To find a density of 4.8 g/cm³, within 0.1 g/cm³, among 11 crystals of three elements, we calculate the density of single candidates in turn, with optB88-vdW in SIESTA. The following table gives the mean atomic mass of all candidates, known before the search begins.

| candidate | mean atomic mass (u) |
|---|---|
| Al4SbN3 (Cm) | 33.96 |
| ScAlN2 (P3m1) | 24.99 |
| PdPtSe2 (R3m) | 114.86 |
| NbInO4 (P-4m2) | 45.29 |
| Sc2Ge2Se5 (P-3m1) | 70.00 |
| HfTiO4 (C2) | 48.39 |
| GePbP2 (I-42d) | 85.44 |
| InAgO (Pma2) | 79.56 |
| ZnSnS2 (P-6m2) | 62.05 |
| W3Se4O5 (Amm2) | 78.95 |
| YCI (C2/m) | 75.94 |

We let earlier results for crystals of three elements guide the choice. In those, a higher mean atomic mass mostly came with a higher density. We begin with ZnSnS2, for which the calculation gives 3.7 g/cm³. The result is below the target. We therefore try W3Se4O5, with a higher mean atomic mass of 78.95 u, and obtain 5.8 g/cm³. The last two results, joined by a straight line, reach the target at a mean atomic mass of roughly 70.90 u. Sc2Ge2Se5, with 70.00 u, is the nearest candidate left, and its result is 4.8 g/cm³. This crystal meets the requirement, which completes the search.